Among 10 crystals of the Cu3Au type, we seek a density of 2.94 g/cm³, allowing a deviation of 0.60 g/cm³. Calculations with LDA in VASP proceed one candidate at a time.

For every candidate the mean atomic mass is already known. The table gives it.

| candidate | mean atomic mass (u) |
|---|---|
| Ti3Sn | 66 |
| Cs3Pt | 148 |
| TaRh3 | 122 |
| NbRu3 | 99 |
| ZnPd3 | 96 |
| Rh3Ir | 125 |
| YPt3 | 169 |
| ZrPt3 | 169 |
| AuRe3 | 189 |
| Ca3Be | 32 |

The choice of candidates draws on earlier results for crystals of the Cu3Au type: within this group, a higher density mostly accompanies a higher mean atomic mass.

The search starts with ZrPt3. Its density is 17.88 g/cm³.

The value lies above the target. We therefore choose Ti3Sn, with a lower mean atomic mass of 66 u, and obtain 6.47 g/cm³.

A straight line through the last two results puts the target at a mean atomic mass of about 34 u. Among the remaining candidates, Ca3Be comes nearest (32 u), and it gives 1.92 g/cm³.

This search does not reach its target of 2.94 g/cm³. After three runs, the results and the guiding rule confine the mean atomic mass of the wanted crystal to values between 32 u and 66 u, a range that no untried candidate occupies. The value nearest to it is 1.92 g/cm³, obtained for Ca3Be.